A target longitudinal speed of sound among crystals that contain oxygen

Which of 11 crystals that contain oxygen has a longitudinal speed of sound of 4.64 km/s, within 0.10 km/s? To find out, we calculate the longitudinal speed of sound with rigid-ion Morse in LAMMPS for one candidate after another.

Earlier calculations provide the mean nearest-neighbour distance for all candidates. They are collected here.

| candidate | mean nearest-neighbour distance (Å) |
|---|---|
| Ba2GeSnO6 (P4/mmm) | 2.129 |
| Mg4Zn3O7 (R3m) | 2.102 |
| Li4SnO4 (Cmcm) | 1.956 |
| Mg2GeO4 (P-3m1) | 1.822 |
| Ba2SrCaTi4O12 (I4/mmm) | 2.120 |
| Li4SiO4 (Cmcm) | 1.780 |
| ZrTiAl4O10 (Amm2) | 1.835 |
| Zr2TiSiO8 (Cmmm) | 1.896 |
| Ba3SrCa2O6 (P-62m) | 2.544 |
| Si3Ge2O10 (Imm2) | 1.630 |
| Mg2SiGeO6 (C2/m) | 1.895 |

In earlier results for crystals that contain oxygen, the longitudinal speed of sound was mostly lower when the mean nearest-neighbour distance was larger. The next candidate is chosen with this in mind.

Starting with ZrTiAl4O10, we obtain 8.83 km/s.

The result lies above the target, so the search moves to a larger mean nearest-neighbour distance. Ba3SrCa2O6, at 2.544 Å, gives 4.66 km/s.

That matches the target of 4.64 km/s, so this crystal is the one sought.